Calculations with PBEsol in VASP were used to find the strain along [001] under uniaxial stress giving Li2TaNbO6 (C2) a band gap of 3.86 eV, within 0.01 eV. No runs were possible between or beyond the listed settings, which were 0, +1, +2 and +3 %.

The first run, at 0 %, gave 3.76 eV.

After the first run at an extreme setting gave a value that was too low, the search was limited to settings on one side. The result for +1 % was 3.81 eV.

A straight line through the last two runs reached the target at about +2.0 %. The nearest setting available, +2 %, gave 3.86 eV.

The value lay within the tolerance, which ended the search.

All runs described above are listed below in the order in which they were made.

```
strain (%)  band gap (eV)
0                    3.76
1                    3.81
2                    3.86
```